**Screening crystals that contain selenium by density**

We look for a crystal among 9 crystals that contain selenium with a density of 5.8 g/cm³. A result within 0.1 g/cm³ counts. Each candidate is calculated on its own with PET-OMat-S in UPET 0.3.1.

We already know the mean atomic mass for all candidates. The table shows these values.

| candidate | mean atomic mass (u) |
|---|---|
| Zn2Hg3Pb3Se8 (Cmm2) | 124 |
| GeSnTeSe (P1) | 99 |
| MoSeO2 (P4/mmm) | 52 |
| MgZn3Se4 (Pm-3m) | 67 |
| Tl2SeS (Ima2) | 130 |
| BaCu2Se2 (I4/mmm) | 84 |
| Mg2Zn2TeSeS2 (P1) | 56 |
| Co2SeS (P-6m2) | 57 |
| MgPb3Se4 (Pm-3m) | 120 |

Among crystals that contain selenium, a higher mean atomic mass mostly goes with a higher density. This is known from earlier results. It guided my choice. Our first candidate is Tl2SeS, with a calculated density of 7.4 g/cm³. This is too high. So we pick a crystal with a lower mean atomic mass: GeSnTeSe, with 99 u. It gives 5.6 g/cm³. Since the result is too low, we look for a higher mean atomic mass. MgPb3Se4 has 120 u. Its result is 7.1 g/cm³. After three runs, the search did not find the wanted crystal. Its mean atomic mass should lie between 99 u and 120 u, given the search rule and the results so far. We have no untried candidate with a mean atomic mass in that range. Of the crystals we tried, GeSnTeSe came closest, with 5.6 g/cm³.